The aim is to identify, from 14 crystals that contain rubidium, a crystal whose band gap equals 5.66 eV with a tolerance of 0.20 eV. Candidates are calculated one after another with r2SCAN in the unnamed code. Each candidate is listed below together with its mean atomic mass, which is known beforehand.

| candidate | mean atomic mass (u) |
|---|---|
| RbZn4As3 (P4/mmm) | 71 |
| RbCd2AsSe (I-4m2) | 93 |
| CsRb3Pt2Cl12 (P-4m2) | 67 |
| Rb2IBrO6 (R3m) | 47 |
| RbTaO3 (Amm2) | 63 |
| RbBF4 (Cmcm) | 29 |
| Rb2CuAuO2 (C2/m) | 77 |
| RbFeBr4 (P4/mmm) | 77 |
| Rb2AgPdF6 (I4/mmm) | 50 |
| Cs3RbPt2Cl12 (P-4m2) | 72 |
| Rb3Ag3Bi2 (P-6m2) | 125 |
| Rb2MnS2 (Ibam) | 58 |
| Rb2PbO3 (Cmcm) | 71 |
| RbClO3 (R3m) | 34 |

For crystals that contain rubidium, earlier data suggest that the band gap is mostly smaller where the mean atomic mass is higher, which is used to direct the search.

1. The first candidate, RbCd2AsSe, gives a band gap of 0.00 eV.
2. The result is below the target, so RbClO3, with a lower mean atomic mass of 34 u, is calculated next and gives 5.67 eV.

As this matches the target within the tolerance, the crystal sought has been found and the search terminates.